Our aim was to identify, among 12 films that contain platinum, a crystal with a maximum atomic spin moment of 3.38 μB to within 0.10 μB. Each candidate's maximum atomic spin moment was calculated in turn with PBEsol in SIESTA. We took the crystal structures as relaxed earlier with PBE. For each of the candidates, the density of states near the Fermi level is available from previous calculations, as shown below.

| candidate | crystal structure | film | DOS within 0.2 eV of the Fermi level (states/eV per atom) |
|---|---|---|---|
| Ni3CuPt2(110) | – | 12 Å, Cu at the surface | 1.5 |
| Co2PdPt(110) | Pmmm | 6.5 Å | 1.2 |
| NiPt2Mo(100) | – | 9 Å, Ni at the surface | 1.2 |
| Mn3Fe3Pt2(111) | – | 9 Å, Mn at the surface | 1.1 |
| NiPt(100) | C2/m | 13.1 Å | 1.7 |
| Co2Ni2AuPt(001) | – | 13 Å, Au at the surface | 1.3 |
| VPt3(111) | Cu3Au type | 6.8 Å | 1.3 |
| Ni6PtGe(111) | – | 8 Å, Ge at the surface | 1.6 |
| Fe3Pd2Pt(110) | P4/mmm | 5.8 Å | 0.9 |
| FePt2Mo(100) | – | 9 Å, Fe at the surface | 1.0 |
| Fe3Pt2Os3(111) | – | 9 Å, Os at the surface | 1.1 |
| Ni3Pt2(100) | C2/m | 11.2 Å | 1.6 |

Within films that contain platinum, earlier results show the density of states near the Fermi level and the maximum atomic spin moment moving in opposite directions for the most part, with a higher density of states near the Fermi level mostly meaning a smaller maximum atomic spin moment, and this informed the order of the search. The first candidate was NiPt(100), whose maximum atomic spin moment came out as 0.83 μB. This is too low, so we turned next to a crystal with a lower density of states near the Fermi level, namely NiPt2Mo(100), whose density of states near the Fermi level is 1.2 states/eV per atom. It gave 0.03 μB. The value for NiPt2Mo(100) went the wrong way, contrary to the rule we had assumed, so other influences besides the density of states near the Fermi level must play a part. We kept searching. As that fell short of the target, Fe3Pd2Pt(110) followed, a crystal with a lower density of states near the Fermi level (0.9 states/eV per atom), and it gave 3.31 μB. With this result the sought crystal had been found, and no further candidates were examined.